At what biaxial strain in the (110) plane does LiBeAs (P4/nmm) reach a mean nearest-neighbour distance of 2.4529 Å, within 0.0010 Å? To find out, I run calculations with PBE in VASP 6.6.1. The calculations can be set up at 0, +0.75, +1.5 and +2.25 %, and at no other settings.

Starting at 0 %, the calculation gives 2.4439 Å.

The value so far is too low. Since stretching a crystal usually moves its atoms apart, the next run moves to +1.5 %, which gives 2.4626 Å.

The straight line through the two latest points crosses the target at roughly +0.72 %. At +0.75 %, the nearest setting, the value is 2.4531 Å.

The result is within the tolerance, so no further runs are needed. The search took three runs in total.